**Finding a crystal with a given volume per atom among crystals that contain aluminium**

Using PET-MAD-S 1.6 in UPET, I calculate the volume per atom of 11 crystals that contain aluminium one at a time until one reaches 25.5 Å³ within 0.7 Å³.

The mean atomic mass of all candidates is known beforehand. It is given in the following table.

```
candidate	mean atomic mass (u)
Sc3AlInN5 (I4mm)	34.67
Al2GaSb2P (I-4m2)	66.36
Y3AlGaN5 (Cm)	43.35
Al2BN3 (P6_3mc)	17.80
Sc2AlIn2N5 (Imm2)	41.66
Al2GaSb2P (Imm2)	66.36
TiAl2Ag (P-6m2)	52.43
AlGa2Sb3 (Imm2)	88.62
Al2Ga2P3N (Fmm2)	37.54
Al2Ga2InN5 (R3m)	37.83
Al5InSb4As2 (P3m1)	73.88
```

Earlier results for crystals that contain aluminium show that those with a higher mean atomic mass mostly have a larger volume per atom. I use this to choose the next candidate.

First I calculate TiAl2Ag and get 16.3 Å³. That is too low, so I take a crystal with a higher mean atomic mass next: Al5InSb4As2, whose mean atomic mass is 73.88 u. It gives 28.2 Å³. Too high, so I move to a lower mean atomic mass and pick Al2GaSb2P (I-4m2) (66.36 u). The result is 26.0 Å³. With this crystal the search is complete after three runs.